Which of 12 crystals of space group R3m has a Debye temperature of 501.43 K, within 10.00 K? I calculated the Debye temperature for one candidate at a time, using PBEsol in the unnamed code.

The table gives the known mean atomic mass of each candidate.

| candidate | mean atomic mass (u) |
|---|---|
| Ga4In3P7 | 60.01 |
| InHgPSe | 106.34 |
| CdSnAsP | 84.25 |
| Zn5Cd2Te6S | 96.38 |
| GaAlP2 | 39.66 |
| K2BrClO6 | 28.95 |
| Zn3Hg2SeS4 | 80.45 |
| VWPC | 69.44 |
| Zn2TeSe | 84.33 |
| Hf2GeSn | 137.08 |
| Si3Sn | 50.74 |
| LiScNCl | 25.34 |

In earlier results for crystals of space group R3m, the Debye temperature was mostly lower where the mean atomic mass was higher. I took this as the guide for the search.

First candidate: GaAlP2, giving 471.52 K. Too low. I moved to a lower mean atomic mass with K2BrClO6 (28.95 u), which gives 252.35 K. Contrary to expectation from mean atomic mass, the result for K2BrClO6 lies further from the target. The search continues with another candidate. Since the value is too low, the next choice is LiScNCl, whose mean atomic mass is lower at 25.34 u. The result is 499.93 K. That meets the target of 501.43 K, and the search stops after three runs.